### Tuning the strain normal to the plane of Bi2Se3 (Pnma) through the biaxial strain in the (100) plane

Using CHGNet 0.3.0+D3(BJ) in the chgnet package, we look for the biaxial strain in the (100) plane that brings the strain normal to the plane of Bi2Se3 (Pnma) to −1.4 %, within 0.3 %. Now, runs can be done at -2, -1, +1 and +2 %, but not at any other setting.

We start at −2 %, which gives 2.9 %. The value so far is too high, and since a crystal that is stretched in a plane usually gets thinner across it, the next setting to try is −1 %, which gives 1.4 %.

Drawing a straight line through the last two points puts the target near +0.9 %, so we go to +1 %, the closest available setting, and get −1.3 %. This lands close enough to −1.4 %, so we are done after three runs.

Putting it all in one place, the table shows the runs from above in the same order as they were carried out.

| strain (%) | normal strain (%) |
|---|---|
| −2 | 2.9 |
| −1 | 1.4 |
| 1 | −1.3 |